This problem asks for the strain along [001] under uniaxial stress that brings the volume per atom of BaO2 (I4/mmm) to 16.51 Å³, within 0.01 Å³. Each run is an r2SCAN calculation in the unnamed code. Only the settings -0.75, 0, +0.75 and +1.5 % are available for the runs.

At +0.75 %, the first calculation yields 16.68 Å³. With the value too high, the choice of the next setting follows from physics: stretching a crystal usually gives it more volume. The run at -0.75 % gives 16.51 Å³. This is within the tolerance, and the search ends here.